Target ionisation energy within a set of sheets that contain zirconium

Goal: find which of 11 sheets that contain zirconium has an ionisation energy of 6.9 eV, within 0.1 eV. Candidates are calculated one at a time with HSE06 in VASP. Before these calculations, all structures had been relaxed with LDA. Earlier calculations have already provided the band gap of every candidate:

| candidate | band gap (eV) |
|---|---|
| ZrSnO4 | 4.447 |
| ZrS2 | 1.886 |
| Zr2PtSnSe8 | 0.948 |
| Zr2PtSe6 | 1.217 |
| ZrSnSe2S2 | 0.000 |
| ZrSe2 | 1.007 |
| ZrPtSe4 | 0.630 |
| Zr2HfSe6 | 1.033 |
| ZrHfSeS3 | 1.395 |
| Zr2PtSnS8 | 1.815 |
| ZrO2 | 6.369 |

Among sheets that contain zirconium, a larger band gap has mostly gone with a higher ionisation energy in earlier results, and the choice follows this. We start with ZrHfSeS3. Its ionisation energy comes out as 6.4 eV. Since the value is too low, we pick ZrS2, whose band gap is larger at 1.886 eV. The result is 6.9 eV. This is the crystal that was looked for, and the search ends.